The question is at which thickness of a film with (001) faces the electron affinity of YN (rock salt) reaches 3.158 eV, within 0.010 eV. I answered it with PBEsol calculations in Quantum ESPRESSO. Calculations can only be done at 7.3, 9.7, 12.1 and 14.6 Å.

A first calculation at 9.7 Å returns 3.074 eV.

The value is below the target. With a single point the direction is unknown, so I tried 14.6 Å next, which gives 3.194 eV.

The results at 9.7 Å and 14.6 Å fall on either side of the target, so 12.1 Å was chosen between them. It gives 3.160 eV.

This is close enough to 3.158 eV, and the search ends after three runs.